The task is to find, among 11 crystals of space group I4_1/amd, one whose maximum zone-centre phonon frequency without LO shift is 384.5 cm⁻¹ within 30.0 cm⁻¹. Calculations use PBEsol in GPAW, one crystal at a time. The table lists the volume per atom of every candidate, taken from earlier calculations.

```
candidate  volume per atom (Å³)
TiO2                      11.38
NaReO4                    16.49
InPO4                     11.10
AuCl                      24.68
CuCl                      20.21
AlAg                      16.28
LiAg                      15.67
AgCl                      23.39
TaBO4                      8.86
AgSn                      20.88
Sn                        26.68
```

Among crystals of space group I4_1/amd, a larger volume per atom has mostly gone with a lower maximum zone-centre phonon frequency without LO shift in earlier results, and the choice follows this.

The search starts with AgSn, which gives 131.9 cm⁻¹.

The result falls short, so the search moves to a smaller volume per atom: NaReO4 (16.49 Å³) yields 993.4 cm⁻¹.

Joining the last two results by a straight line points to a volume per atom of about 19.59 Å³. Among the rest, CuCl, at 20.21 Å³, is closest. Its result is 400.7 cm⁻¹.

That matches the target of 384.5 cm⁻¹, so this is the crystal sought. The search ends after three runs.